Dependence of the volume per atom of Sr2HfRuO6 (I4/m) on biaxial strain in the (100) plane

The biaxial strain in the (100) plane at which the volume per atom of Sr2HfRuO6 (I4/m) reaches 13.490 Å³, within 0.030 Å³, is determined from SevenNet-0 calculations performed with SevenNet. Calculations were restricted to -2, -1, 0, +1 and +2 %.

The first run, at -2 %, gives 12.964 Å³. -1 % was tried next, because the value so far was too low and stretching a crystal usually gives it more volume. It gave 13.097 Å³.

A linear estimate from the last two runs places the target near +2.0 %, so the closest available setting, +2 %, is used next and yields 13.507 Å³. This result is within the tolerance, so the search was concluded.

A complete list of the runs, in order of execution, is provided in the following table.

| strain (%) | volume per atom (Å³) |
|---|---|
| -2 | 12.964 |
| -1 | 13.097 |
| 2 | 13.507 |